# Biaxial strain in the (001) plane as a means of setting the volume per atom of ZrSi2O6 (C222)

At which biaxial strain in the (001) plane does the volume per atom of ZrSi2O6 (C222) come to 17.617 Å³, to within 0.020 Å³? Calculations with PBE in VASP are used to answer this. Calculations are available only at the following settings: 0, +1.5, +3 and +4.5 %.

The first run, at +4.5 %, gives 17.911 Å³.

So far the result is too high. It is known that stretching a crystal usually gives it more volume. The search therefore moves to +3 %, which yields 17.779 Å³.

From the last two runs, a linear estimate puts the target at about +1.2 %. Of the settings available, +1.5 % lies closest, and there the result is 17.623 Å³.

The deviation from the target is within the tolerance, and the search stops here.

A complete list of the runs, arranged in the order in which they were made, is given in the table below.

| strain (%) | volume per atom (Å³) |
|---|---|
| 4.5 | 17.911 |
| 3 | 17.779 |
| 1.5 | 17.623 |